Matching a required band gap within a set of crystals that contain iodine

This search looked for a crystal among 11 crystals that contain iodine whose band gap was 4.28 eV to within 0.10 eV. Each candidate was calculated separately with r2SCAN+D4 in VASP.

Values of formation energy for each candidate, taken from earlier calculations, were as follows.

```
candidate        formation energy (eV/atom)
TeI2 (rutile)                       -0.2184
NaI (I4_1/amd)                      -1.5244
NaI (P6_3/mmc)                      -1.5959
NaI (rock salt)                     -1.6579
RbCaIBr2 (Pmma)                     -2.2243
CsCaIBr2 (Pmma)                     -2.2842
K2IBr (P4/mmm)                      -1.9261
Cu2ICl (P4mm)                       -0.4171
K4ICl3 (Pm-3m)                      -2.1070
Ag2ICl (P4mm)                       -0.5070
NaInI4 (P3m1)                       -0.8850
```

Among crystals that contain iodine, a higher formation energy had mostly gone with a smaller band gap in earlier results, and the choice was guided by this. For the first candidate, NaI (rock salt), the calculated band gap was 4.54 eV. The value was too high. The search moved to a higher formation energy with NaI (I4_1/amd) (-1.5244 eV/atom), which gave 3.54 eV. A straight line through the last two results gave about -1.6232 eV/atom for the formation energy at the target. The candidate left closest to this was NaI (P6_3/mmc), at -1.5959 eV/atom, and it gave 4.21 eV. This crystal was within the tolerance of the target, and the search ended after three runs.